**Finding the biaxial strain in the (001) plane that gives IrO2 (rutile) a target basal-plane Drude plasma energy**

At which biaxial strain in the (001) plane does the basal-plane Drude plasma energy of IrO2 (rutile) reach 4.170 eV, within 0.008 eV? Calculations with PBEsol in the unnamed plane-wave code answer this. Calculations are available only at the following settings: -2.4, -1.2, 0, +1.2 and +2.4 %.

At 0 %, the result is 4.245 eV.

Since the result is too high and one run cannot tell the direction, a second run follows at +2.4 %. It gives 4.165 eV.

That falls within the tolerance, which ends the search. It took two runs in total.